**Selection of a crystal with a chosen transverse speed of sound from crystals of space group Pn-3m**

The goal is a crystal with a transverse speed of sound of 0.4 km/s, within 0.1 km/s, from among 10 crystals of space group Pn-3m. Each candidate is computed separately using PBEsol in VASP. Known values of mean atomic mass for the candidates are listed below.

```
candidate  mean atomic mass (u)
Cd3Sb2                   116.15
Na3LiTe2                  55.19
Al3GaAu2                  90.77
NaLi3Te2                  49.84
Au2O                     136.65
Ca3MgGe2                  48.30
KNa3O2                    23.34
Au2Se                    157.64
NaLi3S2                   17.99
Au2S                     142.00
```

Earlier results for crystals of space group Pn-3m show that those with a higher mean atomic mass mostly have a lower transverse speed of sound. This guides the choice.

1. For the first candidate, Au2S, the calculated transverse speed of sound is 0.6 km/s.
2. A value above the target calls for a higher mean atomic mass. The choice is Au2Se, whose mean atomic mass is 157.64 u, and its result is 0.4 km/s.

The result matches the target of 0.4 km/s within the tolerance. This crystal is the one looked for.